Which of these 13 crystals that contain silicon reaches a minimum direct gap of 4.612 eV, within 0.300 eV? Candidates are calculated singly with HSEsol in VASP 6.6.1. The geometries come from an earlier relaxation with another method, PBEsol. The table below lists the mean atomic mass of each candidate, known in advance.

```
candidate          mean atomic mass (u)
SiO2 (P4_2/mnm)                    20.0
Si3Ge3N8 (P-6)                     29.6
SiGe (Pm)                          50.4
SiGeSnPbO8 (P2)                    46.2
TiSi2C3 (I-4m2)                    23.3
Si4GePbN8 (Pm)                     36.0
ZrHf2SiO8 (I-4m2)                  50.4
Si3GeC4 (P3m1)                     25.6
Ga2SiGeO7 (Cm)                     32.0
Si2SnO6 (C222)                     30.1
LiSiBO4 (I-4)                      15.7
Si2Ge (C2/m)                       42.9
WMo2Si6 (C222)                     60.5
```

Earlier results for crystals that contain silicon show mean atomic mass and minimum direct gap mostly moving in opposite directions: a higher mean atomic mass, a smaller minimum direct gap. The next candidate is chosen accordingly.

We start with SiGe: 1.060 eV. Since the value is too low, Si2SnO6 follows, its mean atomic mass being lower at 30.1 u. It yields 5.086 eV. By a straight line through the last two points, the target needs a mean atomic mass near 32.5 u. Ga2SiGeO7, with 32.0 u, is closest among the rest and yields 4.611 eV. Its value matches 4.612 eV within the tolerance, so this is the crystal looked for.